The question is which of 12 crystals of space group P4/mmm reaches a band gap of 3.321 eV, within 0.200 eV. Candidates are calculated one after another using HSE06@PBE in GPAW 26.7.0. The crystal structures had been relaxed with PBEsol before these calculations.

The mean atomic mass is already known for every candidate and is listed below.

```
candidate   mean atomic mass (u)
CsKF2                      52.50
Rb3I2Br                    98.35
KAgBr2                     76.69
CsAlF4                     39.31
YBi2ClO4                   75.79
Sr3HfSn2O9                 54.85
Cs2PtI4                   138.36
SnPbF4                     66.98
Na2IF                      47.97
LaBi2ClO4                  82.04
Sr2SeS                     71.57
Ba2NaTlI6                 126.34
```

In crystals of space group P4/mmm, mean atomic mass is a useful guide, since earlier results mostly pair a higher mean atomic mass with a smaller band gap.

1. Cs2PtI4 is calculated first and gives 2.352 eV.
2. To raise the result, the next crystal has a lower mean atomic mass: Ba2NaTlI6, at 126.34 u. Its calculation gives 3.204 eV.

This is the crystal sought, and the search ends.